Selecting one of the crystals that contain thallium by its effective electron mass

The effective electron mass of 9 crystals that contain thallium is not yet known. One with 0.26 mₑ, within 0.02 mₑ, is wanted. They are calculated one at a time with PBEsol in Quantum ESPRESSO. The table below gives the band gap of each candidate, taken from earlier calculations.

| candidate | structure | band gap (eV) |
|---|---|---|
| Tl3BiCl6 | Fm-3m | 1.4 |
| Tl3SbSe3 | R3m | 0.8 |
| Y2Tl2TeS3 | Cm | 1.3 |
| Ga4Tl4TeSe2S5 | Pm | 0.4 |
| Tl3AsSeS2 | Cm | 0.7 |
| CsScTl2F6 | I4/m | 4.0 |
| Tl3AsSe2S | Cm | 0.3 |
| Tl2SnCl6 | Fm-3m | 2.3 |
| TlBiI4 | Cmmm | 0.8 |

For crystals that contain thallium, earlier results link band gap and effective electron mass. A larger band gap usually comes with a larger effective electron mass. The next candidate is chosen on this basis.

1. The search starts with TlBiI4, whose effective electron mass is 0.29 mₑ.
2. The result is above the target, so a crystal with a smaller band gap comes next. This is Tl3AsSeS2, with 0.7 eV. Its result is 0.27 mₑ.

This crystal meets the target of 0.26 mₑ. The search stops here.